### Which of the cadmium-doped crystals has the wanted substitution energy

Target substitution energy: 1.6 eV, within 0.2 eV. Candidates: 11 cadmium-doped crystals. Calculated one by one, SevenNet-0, SevenNet 0.13.0.

Below is the distance to the site's neighbours for every candidate, taken from earlier calculations.

\begin{tabular}{lrrr}
\hline
candidate & crystal structure & defect & mean distance to neighbours (Å) \\
\hline
PdPtSi2 & P2\_1/m & Cd-doped, −3\% biaxial strain in the (010) plane, cell of 32 atoms & 2.809 \\
GaInSbP & P3m1 & Cd-doped, cell of 36 atoms & 2.710 \\
AlCu3 & Cu3Au type & Cd-doped, cell of 32 atoms & 2.705 \\
YInN2 & Imm2 & Cd-doped, cell of 32 atoms & 2.483 \\
Al2CuAu & P2\_1/m & Cd-doped, cell of 32 atoms & 2.892 \\
Al4CuRu & R-3m & Cd-doped, cell of 24 atoms & 2.647 \\
LiGaTe2 & I-42d & Cd-doped, cell of 40 atoms & 2.844 \\
ZnInAsSe & R3m & Cd-doped, cell of 28 atoms & 2.713 \\
MnGaCo2 & Heusler & Cd-doped, cell of 32 atoms & 2.588 \\
LiF & I4/mmm & Cd-doped, +0.5\% biaxial strain in the (001) plane, cell of 32 atoms & 2.324 \\
AlGaAg2Se4 & I-4 & Cd-doped, cell of 32 atoms & 2.649 \\
\hline
\end{tabular}

Earlier results on cadmium-doped crystals: as the distance to the site's neighbours rises, the substitution energy mostly falls. A larger distance to the site's neighbours usually means a lower substitution energy. This guides which candidate to try.

Started with Cd-doped AlGaAg2Se4. Got 0.5 eV. Under target, so smaller distance to the site's neighbours next. Candidate Cd-doped YInN2, distance to the site's neighbours 2.483 Å. Result: 4.0 eV. From the last two results, a straight line points to a distance to the site's neighbours of about 2.597 Å. Ran Cd-doped MnGaCo2 (2.588 Å): 2.2 eV. Linear estimate: distance to the site's neighbours near 2.623 Å. Nearest remaining candidate is Cd-doped Al4CuRu, at 2.647 Å. Got 0.7 eV. End of search. Going by the results and the rule used, the distance to the site's neighbours we want is between 2.588 Å and 2.647 Å. No candidate left to try is in that window. Nearest so far: Cd-doped MnGaCo2 (2.2 eV).